The question here is at which pressure the density of Ba2TiSnO6 (P4/mmm) comes to 6.488 g/cm³, to within 0.030 g/cm³. Calculations with SevenNet-l3i5 in SevenNet are used to find it. The settings open to us are limited to 0, 3, 6, 9 and 12 GPa, so only these can be considered.

At 6 GPa, the first calculation yields 6.664 g/cm³. The result is too high. Physics helps with the next choice here: pressure raises the density. Following this, we move to 3 GPa, which gives 6.546 g/cm³. The direction was right, but the target is not yet reached. Going on to 0 GPa, we obtain 6.421 g/cm³. The search ends without a matching setting. The settings 0 GPa and 3 GPa are neighbours, and the target of 6.488 g/cm³ lies between their results, but neither result falls within the tolerance. The closer of the two is 3 GPa, with 6.546 g/cm³. A straight line between the two results would reach the target at about 1.6 GPa.

All runs described above are summarised in the next table, in the order in which they were made.

\begin{tabular}{lr}
\hline
pressure (GPa) & density (g/cm³) \\
\hline
6 & 6.664 \\
3 & 6.546 \\
0 & 6.421 \\
\hline
\end{tabular}